For H5C5N3O (P-1), we search for the pressure that brings the density to 1.708 g/cm³ within 0.030 g/cm³. Each run is a vdW-DF3-opt1 calculation in Quantum ESPRESSO. We can run the calculation at 0, 2, 4, 6 and 8 GPa, and at no other setting.

At 8 GPa, the first calculation gives 2.027 g/cm³. The result so far is too high, and pressure raises the density. On that basis the search continues with 4 GPa, which returns 1.877 g/cm³. A straight line through the last two runs reaches the target at about -0.5 GPa. The nearest available setting is 0 GPa, which gives 1.623 g/cm³. Following a straight line through the last two runs leads to roughly 1.3 GPa. The closest available setting, 2 GPa, yields 1.775 g/cm³. Settings 0 GPa and 2 GPa bracket the target of 1.708 g/cm³, but neither result lies within the tolerance, and there is no available setting between them. The best we can report is 2 GPa, which gave 1.775 g/cm³. Linear interpolation between the two places the target at about 1.1 GPa.